At which biaxial strain in the (001) plane does the minimum direct gap of Si5Ge4C (I-4m2) reach 0.367 eV, within 0.010 eV? We answer this with GFN1-xTB calculations in tblite. Only the settings -1, 0, +1 and +2 % are available for runs.

Starting at 0 %, the result is 0.245 eV.

Too low, but one run alone gives no direction. A second run at +2 % gives 0.362 eV.

The result lies within the tolerance, and the search ends after two runs.